**A target mean nearest-neighbour distance sought across crystals that contain strontium**

This entry documents a search among 13 crystals that contain strontium for a mean nearest-neighbour distance of 2.90 Å (tolerance 0.03 Å), evaluating candidates individually with r2SCAN in VASP 6.6.1. The mean atomic mass of each candidate is already known and is listed below.

| candidate | mean atomic mass (u) |
|---|---|
| Sr3Zr2HfO9 (Cmmm) | 51.2 |
| SrSi2 (P4_132) | 47.9 |
| SrRh2 (cubic Laves) | 97.8 |
| SrRuO3 (Pnma) | 47.3 |
| Sr3AlAs3 (Cmce) | 73.5 |
| Sr2Nb2O7 (Cmc2_1) | 43.0 |
| SrGe2PbO6 (Fm-3m) | 53.6 |
| SrCaRu2O6 (P4/mmm) | 42.6 |
| SrFeO2 (P4/mmm) | 43.9 |
| SrZrO3 (R-3c) | 45.4 |
| BaSrSn (half-Heusler) | 114.6 |
| Sr2ZrGeO6 (Fm-3m) | 43.5 |
| SrGaSi (Pmna) | 61.8 |

Among crystals that contain strontium, a higher mean atomic mass has mostly gone with a larger mean nearest-neighbour distance in earlier results, and the search uses this as a guide.

The first candidate is SrGaSi, with a mean nearest-neighbour distance of 2.69 Å.

This result is too low. A crystal with a higher mean atomic mass is therefore next. This is SrRh2, with a mean atomic mass of 97.8 u. It gives 2.88 Å.

This value lies within the tolerance, which identifies the crystal sought. The search stops after two runs.